## The band gap across crystals of space group R3m and the search for a target value

Goal: a band gap of 1.435 eV, within 0.090 eV, among 11 crystals of space group R3m. Method: LDA in VASP, applied to one candidate after another.

Earlier calculations give the formation energy of each candidate. The table lists these values.

```
candidate   formation energy (eV/atom)
Fe4CoNiPt2                       0.070
Al4Cd2Se7S                      -0.819
MgSnSb2                         -0.060
MgGaInO4                        -2.384
Li4HgRh2Si                      -0.455
Ge9Pb                            0.092
AgBiTe2                          0.075
GeSnTe2                         -0.174
Na4HgRh2Si                       0.043
Ga5AsP4                         -0.391
BN                              -1.540
```

Among crystals of space group R3m, a higher formation energy mostly goes with a smaller band gap. Earlier results show this. It guides which candidate to try next.

We start with Fe4CoNiPt2. The result is 0.000 eV. The result is too low. Al4Cd2Se7S has a lower formation energy, namely -0.819 eV/atom. It comes out at 1.477 eV. This is the crystal we were looking for. Its result matches the target, 1.435 eV.